We search 10 crystals that contain cadmium for one with a band gap of 3.762 eV within 0.100 eV, calculating band gap with rSCAN in VASP for one candidate at a time. Geometries were taken from a preceding PBEsol relaxation. The mean atomic mass of each candidate is known beforehand and listed below.

| candidate | structure | mean atomic mass (u) |
|---|---|---|
| MgCdSe2 | I-42d | 73.66 |
| MnCdPI | Cm | 81.31 |
| Cd7Se2S5 | I-4m2 | 78.94 |
| Mg2Zn2CdSe5 | R3m | 68.66 |
| KCdF3 | cubic perovskite | 41.70 |
| CdPbO2 | P2_1/m | 87.90 |
| Zn2In2CdO6 | R3m | 51.71 |
| Zn3Cd2Te5 | R3m | 105.90 |
| Al2CdS4 | I-4 | 42.09 |
| MgCdSe2 | P3m1 | 73.66 |

For crystals that contain cadmium, a smaller band gap is mostly found together with a higher mean atomic mass, according to earlier results. Candidates are chosen accordingly. Initial candidate: CdPbO2, with 1.309 eV. The last value lies below the target. Moving to a lower mean atomic mass, Al2CdS4 (42.09 u) is calculated, and 3.509 eV is obtained. The value falls short of the target. KCdF3, whose mean atomic mass is lower at 41.70 u, is calculated next. It gives 3.771 eV. The crystal therefore matches the target of 3.762 eV within tolerance, after three runs.